Using LDA in GPAW, I calculated the band gap for one candidate at a time, to find which of 10 crystals that contain germanium reaches 2.46 eV within 0.10 eV. The calculations used crystal structures that had previously been relaxed with PBEsol.

For all candidates the mean atomic mass was already available, as follows:

```
candidate    structure  mean atomic mass (u)
GeSnO4          P2_1/c                  42.6
Co6Ni2SiGe3       P3m1                  59.7
HfSi3Ge3C         Pmm2                  61.6
Cd4SiGeO8          I-4                  48.5
Pd2SiGe           C222                  78.4
Ge3Sn3N8            Pm                  49.0
CdGeP2              Cm                  61.7
TiGe3O8           C2/m                  32.8
GeC7             P-43m                  19.6
HfGeO4            Amm2                  52.5
```

The search was guided by a trend seen in earlier results for crystals that contain germanium, namely that a higher mean atomic mass mostly comes with a smaller band gap. I began with TiGe3O8, whose band gap came out as 1.45 eV. To bring the value up, the next crystal needed a lower mean atomic mass. I took GeC7, with 19.6 u, and the result was 2.46 eV. The search can stop here, as this crystal matches the target value, 2.46 eV.